Selection of a crystal with a target Fermi velocity from crystals of space group Pmmm

A Fermi velocity of 3.2 ×10⁵ m/s, within 0.1 ×10⁵ m/s, was sought among 9 crystals of space group Pmmm by calculating one candidate at a time with PBE in Quantum ESPRESSO 7.5. For each candidate, the volume per atom is known from previous calculations and is shown in the table below.

| candidate | volume per atom (Å³) |
|---|---|
| HfTiSi2 | 16.141 |
| TaCoRuMo | 14.468 |
| Ta2AlCu | 15.928 |
| TiVSi2 | 13.801 |
| TiFeNiPt | 13.218 |
| TiNbSi2 | 15.281 |
| CuRh3 | 13.629 |
| TiTaSi2 | 15.255 |
| ZrHfSi2 | 17.977 |

Among crystals of space group Pmmm, a larger volume per atom has been found in earlier results to go mostly with a higher Fermi velocity, and the choice of candidates was guided accordingly.

The first candidate is TiNbSi2, whose Fermi velocity was calculated as 4.5 ×10⁵ m/s. This result is too high, so a candidate with a smaller volume per atom was taken next: TiFeNiPt, with a volume per atom of 13.218 Å³. It gave 3.2 ×10⁵ m/s. With this, the sought crystal was found after two runs in total.